This page records a search among 11 crystals of two elements for a band gap of 6.5 eV (tolerance 0.2 eV). Calculations were done one by one with PBE0 in VASP. Earlier calculations already give the volume per atom for all candidates. Here they are:

```
candidate,structure,volume per atom (Å³)
ZnS,wurtzite,19.905
InN,wurtzite,15.465
InN,zinc blende,15.464
ZnTe,P6_422,25.966
GaSb,zinc blende,28.779
BaO,rock salt,21.123
HgS,wurtzite,26.039
ScN,zinc blende,14.466
Si3N4,P6_3/m,10.342
BP,zinc blende,11.524
BeO,rock salt,5.884
```

The choice follows a trend seen earlier among crystals of two elements, where a larger volume per atom mostly goes with a smaller band gap.

The search starts at InN (zinc blende), whose band gap is 1.1 eV. Too low. I moved to BeO, whose volume per atom is smaller at 5.884 Å³, and got 11.1 eV. The linear estimate from the last two points gives a volume per atom of about 10.291 Å³. Of the remaining crystals, Si3N4 comes closest at 10.342 Å³, with 6.6 eV. That is close enough to 6.5 eV, so the search ends with this crystal.